Controlling the minimum direct gap of ScGe2SbTe5 (P3m1) with the pressure

The question here is at which pressure the minimum direct gap of ScGe2SbTe5 (P3m1) comes to 0.37 eV, to within 0.01 eV. Calculations with LDA in FLEUR MaX-R8.1 are used to find it. All structures had first been relaxed with r2SCAN+rVV10, and the calculations were then done on those structures. Calculations can be run only at the settings 0, 1, 2 and 3 GPa.

We start with 0 GPa and obtain 0.51 eV. Too high at the first, end-of-range setting. That leaves settings on one side only. The next, 1 GPa, gives 0.44 eV.

Fitting a straight line to the last two points, we expect the target at roughly 2.0 GPa. The closest available choice, 2 GPa, yields 0.37 eV. The result is within the tolerance of the target value, so no further runs are needed. In total the search took three runs.